Among 13 crystals that contain tungsten, we looked for one with a formation energy of -0.84 eV/atom, within 0.03 eV/atom. The formation energy was calculated with rVV10 in the unnamed plane-wave code, candidate by candidate.

The volume per atom of every candidate was already known from earlier calculations. Here they are.

| candidate | structure | volume per atom (Å³) |
|---|---|---|
| WMo3Se12 | Pm | 27.83 |
| Re2W2Se7S | Pm | 20.90 |
| WSn3Se4S4 | P-6m2 | 23.48 |
| W3MoS8 | P-6m2 | 18.59 |
| VWSeS3 | P3m1 | 18.96 |
| WMoS4 | P-6m2 | 18.57 |
| WSnTeS3 | P2_1/m | 24.29 |
| ReW3Te4Se4 | P3m1 | 23.94 |
| WMoSeS3 | Pm | 19.23 |
| NbW3Se8 | Pmm2 | 21.70 |
| WMo3S12 | Pm | 24.89 |
| WMoTe2S2 | Cm | 22.97 |
| WMo3O12 | Pm | 12.89 |

Among crystals that contain tungsten, a larger volume per atom had mostly gone with a higher formation energy in earlier results. We used this to choose.

A first calculation on NbW3Se8 gave a formation energy of -0.54 eV/atom.

The result was above the target. We chose WMoSeS3, whose volume per atom was smaller at 19.23 Å³. It gave -0.84 eV/atom.

That was within the tolerance, so this crystal was the one sought. No more crystals were tried.